In this exercise we look among 14 films that contain phosphorus for one with an ionisation energy of 6.99 eV, within 0.03 eV. The ionisation energy is calculated for one candidate at a time with r2SCAN in the unnamed plane-wave code. Before these calculations, all structures were relaxed with a different method, PBEsol. From earlier calculations we know the band gap of each candidate, and these values are collected in the table that follows.

| candidate | crystal structure | film | band gap (eV) |
|---|---|---|---|
| Ga3SbAsP(11-20) | P3m1 | 6.1 Å | 0.4 |
| ZnBeGeSnP4(100) | I-4 | 8.1 Å | 0.9 |
| Al2InAsP2(11-20) | P3m1 | 10.0 Å | 1.3 |
| Ga2AsP(110) | I-42d | 17.7 Å | 1.2 |
| Li3PS4(100) | I-42m | 11.1 Å | 2.6 |
| In2AsP(11-20) | R3m | 8.5 Å | 1.4 |
| In2TlP3(11-20) | P3m1 | 4.2 Å | 1.8 |
| Al2GaInP4(11-20) | R3m | 9.8 Å | 1.3 |
| AsP(11-20) | – | 9 Å, As at the surface | 0.3 |
| SbPO4(010) | P2_1/m | 18.2 Å | 4.1 |
| AlGa4As4P(010) | Cm | 7.9 Å | 1.3 |
| Al4SbP3(11-20) | R3m | 8.0 Å | 1.1 |
| AlB2AsP2(11-20) | P3m1 | 6.7 Å | 0.5 |
| AlGa4P2N3(11-20) | R3m | 3.4 Å | 2.7 |

The choice of candidates is guided by earlier results for films that contain phosphorus, in which a larger band gap mostly comes with a higher ionisation energy. The first candidate is Ga2AsP(110), and the calculation gives 5.33 eV. Too low. A crystal with a larger band gap should bring us closer, so we try SbPO4(010) with 4.1 eV, which gives 7.01 eV. The search among the crystals is complete, since this one meets the target of 6.99 eV.